Adjusting the strain along [11-20] under uniaxial stress to reach a set density in AlBPN (P-6m2)

To establish the strain along [11-20] under uniaxial stress that gives AlBPN (P-6m2) a density of 2.527 g/cm³ (tolerance 0.004 g/cm³), a series of PBE+D3(BJ) calculations was performed with VASP. Runs are available at -4.5, -3, -1.5 and 0 % and at no other settings.

We began at 0 %, which yielded 2.449 g/cm³. It is known that stretching a crystal usually lowers its density. With the current value too low, the search moved to −1.5 %, where the result was 2.474 g/cm³. From a linear estimate through the last two runs, the target should be reached at roughly −4.7 %. At −4.5 %, the closest accessible setting, the value was 2.530 g/cm³. The result is within the tolerance, and no further runs were needed. In total the search took three runs.